For In2AsP (P-4m2), I searched for the pressure that gives a mean nearest-neighbour distance of 2.549 Å, within 0.001 Å. The runs used PET-OMAD-S in UPET. The settings available to me are 0, 0.5, 1 and 2 GPa, and nothing in between.

At 1 GPa, the first result is 2.562 Å. The current value is too high. The relevant fact here is that pressure usually brings the atoms closer together. Following it, the next setting is 2 GPa. That run gives 2.549 Å. That is within the tolerance, so the search stops here.